The problem is to find which of 12 crystals of space group Pm-3m that contain carbon has a bulk modulus of 79.3 GPa, within 9.0 GPa. The bulk modulus is calculated with LDA in VASP 6.6.1, for one candidate at a time. The volume per atom of each candidate is known from earlier calculations and is listed in the following table.

```
candidate  volume per atom (Å³)
ScHg3C                     19.3
ScCd3C                     18.6
Hf4CN3                     11.3
TaNb3C4                    10.9
Ti4C3N                      9.6
HfAg3C                     15.4
Hf3TaC4                    11.6
Sc3AlC                     17.4
ScAg3C                     15.4
YAg3C                      16.4
Hf4C3N                     11.8
Sc4C3N                     11.8
```

For crystals of space group Pm-3m that contain carbon, earlier results indicate that the bulk modulus is mostly lower where the volume per atom is larger. The choice of candidate is guided accordingly.

The first calculation, for Sc3AlC, yields a bulk modulus of 112.5 GPa. As the result is too high, we proceed to ScCd3C, whose volume per atom of 18.6 Å³ is larger. The calculation gives 84.7 GPa. The value is within the tolerance of the target, and this crystal is the one sought.